Matching a required defect formation energy within scandium vacancies

I want to find which of the 11 scandium vacancies reaches a defect formation energy of 10.04 eV, within 0.30 eV. To answer this I calculate one candidate at a time with PET-OMAD-S in UPET.

The table below lists the outward shift of the neighbours of each candidate from earlier calculations.

| candidate | crystal structure | defect | mean outward shift of neighbours (Å) |
|---|---|---|---|
| LaScPd6 | P4/mmm | Sc vacancy, cell of 31 atoms | -0.04 |
| Y2Sc3N5 | R-3m | Sc vacancy (site 2 of 2), cell of 39 atoms | 0.14 |
| Sc2In | P6_3/mmc | Sc vacancy (11-fold site), cell of 35 atoms | -0.08 |
| ScHf2C3 | P-3m1 | Sc vacancy, cell of 23 atoms | 0.09 |
| ScRh3B | Pm-3m | Sc vacancy, cell of 39 atoms | 0.02 |
| Sc5Ta5Ge6 | Pm | Sc vacancy (site 4 of 4), cell of 31 atoms | -0.01 |
| ScN | I4/mmm | Sc vacancy, −3% biaxial strain in the (001) plane, cell of 31 atoms | 0.11 |
| BaSc4Si3 | P4/mmm | Sc vacancy, cell of 31 atoms | -0.05 |
| ScCd3 | P6_3/mmc | Sc vacancy, cell of 23 atoms | -0.06 |
| ScAl2As3 | P-6m2 | Sc vacancy, cell of 23 atoms | 0.05 |
| ScAl3 | Cu3Au type | Sc vacancy, cell of 31 atoms | -0.06 |

Among scandium vacancies, a larger outward shift of the neighbours has mostly gone with a higher defect formation energy in earlier results, so I chose the next candidate on that basis.

1. The first candidate is the Sc vacancy in ScHf2C3, with a defect formation energy of 8.51 eV.
2. Since the result is below the target, I picked a crystal with a larger outward shift of the neighbours: the Sc vacancy in Y2Sc3N5, at 0.14 Å. It gives 9.84 eV.

This crystal meets the criterion, so I stopped after two runs.